Ru3WO8 (Pmmm): solving for the biaxial strain in the (001) plane at a given mean nearest-neighbour distance

For Ru3WO8 (Pmmm), which biaxial strain in the (001) plane brings the mean nearest-neighbour distance to 1.943 Å, within 0.001 Å? Each trial is a PBEsol calculation in VASP. The available settings are -0.5, 0, +0.5 and +1 %. There are no runs at any other setting.

First run, at +1 %: 1.957 Å.

Current value: too high. The physics says that stretching a crystal usually moves its atoms apart, so the next setting is +0.5 %, and it yields 1.953 Å.

Draw a straight line through the last two points: it hits the target near -0.75 %. We take -0.5 %, the closest setting, and get 1.944 Å.

Inside the tolerance. The search finishes after three runs.